Screening crystals that contain cobalt for a target transverse speed of sound

The goal is a crystal with a transverse speed of sound of 2.1 km/s, within 0.1 km/s, from a pool of 14 crystals that contain cobalt. Calculations with PET-OMat-S, run in UPET, check the candidates one by one.

Earlier calculations give the volume per atom of each candidate, as listed below.

| candidate | volume per atom (Å³) |
|---|---|
| FeCo3Si3Ge (R3) | 11.280 |
| CoNi3 (R-3m) | 10.771 |
| In4CoCu7 (P-3m1) | 14.950 |
| CoRh (WC type) | 12.714 |
| Co6Ni2SiGe3 (P3m1) | 11.423 |
| Fe3Co2 (Fmmm) | 11.435 |
| Co3Ni (C2/m) | 10.824 |
| CoNiPd2Pt2 (P4mm) | 14.010 |
| Mn3Co (P4/mmm) | 11.902 |
| YCoO3 (cubic perovskite) | 10.326 |
| Ti3CoPt2Si2Ge (Amm2) | 14.678 |
| Co5NiAg6 (P3m1) | 14.433 |
| Co3Mo (Cu3Au type) | 11.483 |
| CoNi2Sn6 (I4/mmm) | 20.328 |

Among crystals that contain cobalt, a larger volume per atom has mostly gone with a lower transverse speed of sound in earlier results, and the search uses this to pick candidates.

The first candidate is FeCo3Si3Ge, with a transverse speed of sound of 3.8 km/s. The result is too high. Aiming lower, we pick a candidate with a larger volume per atom, namely In4CoCu7 with 14.950 Å³, and obtain 1.4 km/s. A linear estimate from the last two results points to a volume per atom near 13.880 Å³. The closest remaining candidate is CoNiPd2Pt2, with 14.010 Å³, and its result is 2.3 km/s. A straight-line estimate from the last two runs calls for a volume per atom of around 14.219 Å³. Next comes Co5NiAg6, the nearest remaining candidate at 14.433 Å³, which gives 2.1 km/s. This is the crystal the search was looking for, found after four runs.